# Dependence of the mean nearest-neighbour distance of Co2PdRuSi8 (P4/mmm) on pressure

Target: a mean nearest-neighbour distance of 2.310 Å for Co2PdRuSi8 (P4/mmm), to within 0.002 Å. Variable: pressure. Calculations: PBE, VASP. Calculations are available only at 0, 2, 4 and 8 GPa.

At 0 GPa, the calculation yields 2.345 Å. It is known that pressure usually brings the atoms closer together. As the value so far is too high, the search continued with 4 GPa. The result was 2.327 Å. The straight line through the previous two results meets the target at roughly 7.8 GPa, so the next run is at 8 GPa, the closest setting available. It gives 2.310 Å. This satisfies the tolerance for the target value 2.310 Å, and the search ends after three runs.